Which of 9 crystals of four elements has a longitudinal speed of sound of 4.8 km/s, within 0.1 km/s? We calculate the longitudinal speed of sound for one candidate at a time, with MACE-MPA-0 in MACE. Each candidate's mean nearest-neighbour distance is known from earlier calculations and is shown below.

```
candidate	structure	mean nearest-neighbour distance (Å)
Mn2CoNiP2	Pmn2_1	2.2469
Mn2FeCu4Pt	Pmm2	2.6072
AlGa3Bi3P	Pmm2	2.6369
RbLiTa2O6	Pmm2	2.0370
La2NiSiO6	P4/mmm	2.0011
SrTi2SnO6	P4/mmm	2.1335
ZrTaSiN	R3m	2.3228
AlGa2In3As6	Cm	2.5505
LiGaNi3Cu3	Amm2	2.5180
```

Earlier results for crystals of four elements show that those with a larger mean nearest-neighbour distance mostly have a lower longitudinal speed of sound. We use this to guide the choice.

The calculation for SrTi2SnO6, the first candidate, gives 7.5 km/s. The result is above the target, so we move to a larger mean nearest-neighbour distance. The crystal AlGa3Bi3P, at 2.6369 Å, gives 3.3 km/s. A linear estimate from the last two results points to a mean nearest-neighbour distance near 2.4571 Å. The closest remaining candidate is LiGaNi3Cu3, at 2.5180 Å, which gives 4.8 km/s. The answer is LiGaNi3Cu3, with 4.8 km/s.